Matching a target basal-plane lattice thermal conductivity at 300 K among crystals of space group P-3m1

Among 11 crystals of space group P-3m1, one with a basal-plane lattice thermal conductivity at 300 K of 3.29 W/(m K), within 0.80 W/(m K), was sought. Candidates were calculated one after another with PET-OMAD-S, using UPET.

For all candidates, the mean atomic mass was known beforehand:

| candidate | mean atomic mass (u) |
|---|---|
| SrZn2As2 | 74 |
| CaCd2As2 | 83 |
| Zr2SN2 | 49 |
| Sr2CaSe3 | 75 |
| SrMg2Bi2 | 111 |
| K2PdC2 | 42 |
| Sc2InN3 | 41 |
| CaBe2P2 | 24 |
| Sc2AlN3 | 26 |
| Y2O3 | 45 |
| Sc2GaN3 | 34 |

The search was guided by a trend seen earlier for crystals of space group P-3m1: where the mean atomic mass was higher, the basal-plane lattice thermal conductivity at 300 K was mostly lower. The calculation for Sc2InN3, the starting candidate, gave 11.85 W/(m K). The value lay above the target, so Sr2CaSe3, with a higher mean atomic mass (75 u), followed. It gave 7.21 W/(m K). A linear estimate from the last two results placed the target near a mean atomic mass of 104 u. The closest candidate left was SrMg2Bi2, with 111 u, which gave 3.49 W/(m K). This crystal matched the target of 3.29 W/(m K), and the search was ended after three runs.